At what biaxial strain in the (10-10) plane does the density of SiC (R3m) reach 3.250 g/cm³, within 0.005 g/cm³? Calculations with MEAM in LAMMPS 22 Jul 2025 are used to answer this. Runs can be performed only at -0.8, 0, +0.8 and +1.6 %.

The first calculation, at +1.6 %, yields 3.145 g/cm³. The last value was too low, and stretching a crystal usually lowers its density. Accordingly, 0 % is tried next and yields 3.215 g/cm³.

From the last two runs, a linear estimate puts the target at about -0.80 %. At -0.8 %, the nearest setting to this, the result is 3.251 g/cm³. That result lies within the tolerance, and the search is complete.